At which share of Sb replaced by P the lattice parameter a of GaInSb2 (P-4m2) reaches 4.00 Å, within 0.02 Å, is determined below by a series of PBEsol calculations in VASP. The available runs are restricted to the settings 0, 25, 50, 75 and 100 %.

The initial run is made at 75 % and gives 4.11 Å. The value is too high, but one run alone does not indicate the direction of change, so a second run follows at 50 %, giving 4.23 Å. The last two results, joined by a straight line, reach the target at roughly 98 %. At 100 %, the nearest available setting, the result is 3.99 Å. With this result the target of 4.00 Å is met within the tolerance, and the search ends.

Listed in chronological order, the runs were as follows.

| share replaced (%) | a (Å) |
|---|---|
| 75 | 4.11 |
| 50 | 4.23 |
| 100 | 3.99 |